**Matching a target ionisation energy within a set of films with (11-20) faces**

The question addressed is which of 8 films with (11-20) faces reaches an ionisation energy of 6.194 eV, within 0.080 eV. The ionisation energy is obtained candidate by candidate from HSE06@PBE calculations in GPAW. The geometries were taken from an earlier relaxation with PBE. Values of the band gap from earlier calculations are listed below for all candidates.

| candidate | crystal structure | film | band gap (eV) |
|---|---|---|---|
| BeTe(11-20) | wurtzite | 4.0 Å | 3.716 |
| CaHfO2F2(11-20) | R3m | 7.4 Å | 5.707 |
| Mg2SeS(11-20) | P3m1 | 6.2 Å | 3.891 |
| B2PN(11-20) | P3m1 | 5.8 Å | 1.605 |
| Mg2PBr(11-20) | R3m | 4.2 Å | 2.553 |
| NaS(11-20) | P6_3/mmc | 11.3 Å | 2.237 |
| ZnTe(11-20) | wurtzite | 4.4 Å | 3.460 |
| NaLaSeO(11-20) | R3m | 12.0 Å | 2.618 |

For films with (11-20) faces, earlier results indicate that the ionisation energy is mostly higher where the band gap is larger. This trend is used to choose the next candidate. For NaLaSeO(11-20), the first candidate, the ionisation energy comes out as 4.700 eV. Since the result is too low, the search moves to a larger band gap. The candidate CaHfO2F2(11-20), whose band gap is 5.707 eV, gives 6.949 eV. Since the result is too high, the search moves to a smaller band gap. The candidate Mg2SeS(11-20), whose band gap is 3.891 eV, gives 6.782 eV. As the result exceeds the target, the next candidate should have a smaller band gap. ZnTe(11-20), at 3.460 eV, is chosen and yields 6.165 eV. It is thus the crystal that was sought, and the search ends here.